We search among 11 crystals that contain gallium for one whose volume per atom equals 25.19 Å³ to within 0.60 Å³. Each candidate is calculated in turn, using PBE in the unnamed plane-wave code. For each candidate, the mean atomic mass is known in advance, as shown in the following table.

| candidate | mean atomic mass (u) |
|---|---|
| Ga2I (cubic Laves) | 89 |
| Al2GaSb3 (P6_3mc) | 81 |
| ScGa2N3 (Cmc2_1) | 38 |
| Ga3Ir2 (P6/mmm) | 119 |
| GaGe (R-3m) | 71 |
| Ga4O (P-6m2) | 59 |
| Al2GaN3 (I4/mmm) | 28 |
| Ga3Mo (Cu3Au type) | 76 |
| Ga2Mo (P6/mmm) | 78 |
| Ga2As (P4/nmm) | 71 |
| Ga2PtS4 (P3m1) | 66 |

Since earlier results for crystals that contain gallium show that a higher mean atomic mass mostly goes with a larger volume per atom, the mean atomic mass of each candidate serves as a guide in choosing which one to try.

For the first candidate, Al2GaN3, the volume per atom is found to be 8.88 Å³. Since the value lies below the target, we turn to a crystal with a higher mean atomic mass, namely Ga2I with 89 u, and obtain 27.43 Å³. The linear estimate based on the two most recent results is a mean atomic mass of about 82 u. Al2GaSb3 comes closest among the remaining crystals, at 81 u, and gives 30.09 Å³. With Al2GaSb3, the value moved away from the target rather than toward it. This shows that the mean atomic mass is not the only factor, and the search goes on. Being above the target, the result points toward a lower mean atomic mass, so we calculate Ga2PtS4 (66 u) and find 24.81 Å³. This is within the tolerance around the target of 25.19 Å³, so the crystal sought has been found.